Calculations with PBEsol, run in VASP, are used here to find the share of O replaced by Se that brings the mean nearest-neighbour distance of PdO (P4_2/mmc) to 2.0134 Å within 0.0200 Å. The search is confined to 0, 25, 50, 75 and 100 %, as these are the only settings at which runs can be made.

Starting at 100 %, the calculation gives 2.4303 Å.

With the first run at a limit of the range and its value too high, the remaining candidates all lie on one side. Trying 75 % next gives 2.2330 Å.

The last two points, joined by a straight line, suggest about 47 %. Taking the nearest setting, 50 %, the result is 2.1945 Å.

Heading the right way but not yet there, the next calculation goes on to 0 %. It returns 2.0208 Å.

Close enough: the search is complete.